The question addressed is at which biaxial strain in the (0001) plane the minimum direct gap of B6P (R-3m) comes to 2.515 eV, within 0.010 eV. It is answered with vdW-DF-C09 calculations in SIESTA. All structures had previously been relaxed using PBEsol. Runs are restricted to -1.2, 0, +1.2 and +2.4 %.

A first run is made at 0 % and gives 2.478 eV. The value falls short of the target. Since the direction is not known from a single run, a second run is made at +1.2 %, giving 2.430 eV.

By linear estimate, the target should be reached at about -0.9 %. The next run is therefore made at -1.2 %, which gives 2.538 eV. Neither -1.2 % nor 0 % gives a result within the tolerance, although the target of 2.515 eV lies between them and no setting exists between the two. The best of them is -1.2 %, at 2.538 eV. A straight line between their results meets 2.515 eV at about -0.7 %.